Effect of biaxial strain in the (0001) plane on the volume per atom of Zr2NbO6 (P-3m1)

The biaxial strain in the (0001) plane is varied until the calculated volume per atom of Zr2NbO6 (P-3m1) comes within 0.010 Å³ of 10.849 Å³. All runs use r2SCAN in VASP. The setting can take only the values 0, +1.2, +2.4 and +3.6 %, and no others are available for calculation.

At +3.6 %, the first run yields 11.039 Å³. At this stage the result was too high. It is known that stretching a crystal usually gives it more volume. Accordingly, the search moved to +1.2 %, where the calculated value was 10.850 Å³. This satisfies the tolerance. In total the search comprised two runs.